Target shear modulus: a search through crystals that contain titanium

Goal: among 12 crystals that contain titanium, a crystal with a shear modulus of 87 GPa (within 4 GPa). Each candidate was run singly with MACE-MPA-0 in MACE 0.3.16. The mean nearest-neighbour distance of each candidate was already known from earlier calculations:

| candidate | mean nearest-neighbour distance (Å) |
|---|---|
| TiPt2IrSi4 (Pm) | 2.454 |
| ZrTiMoSi6 (P2) | 2.556 |
| Ti3AlSi (Pm-3m) | 2.472 |
| TiPt2SnS8 (C2/m) | 2.431 |
| Zr6TiTe2 (P-62m) | 2.864 |
| NaLaZrTiO6 (P2/m) | 2.106 |
| TiAlAgTe4 (I-4) | 2.673 |
| Ba2TiTaO6 (P4/mmm) | 2.186 |
| ScTiAl2O6 (R3) | 1.912 |
| ZrHfTi4N6 (C2/m) | 2.142 |
| TiAl6Co (P-6m2) | 2.498 |
| Ti3AuC (Pm-3m) | 2.249 |

Earlier results for crystals that contain titanium showed that those with a larger mean nearest-neighbour distance mostly had a lower shear modulus. This guided the choice of candidates. First candidate: Ti3AuC. Its shear modulus came out as 73 GPa. To bring the value up toward the target, a smaller mean nearest-neighbour distance was tried: ZrHfTi4N6, at 2.142 Å, which gave 131 GPa. Linear estimate from the last two results: target at a mean nearest-neighbour distance of about 2.223 Å. Closest remaining candidate was Ba2TiTaO6 (2.186 Å). Result: 87 GPa. The value fell within the tolerance, so the search ended with this crystal.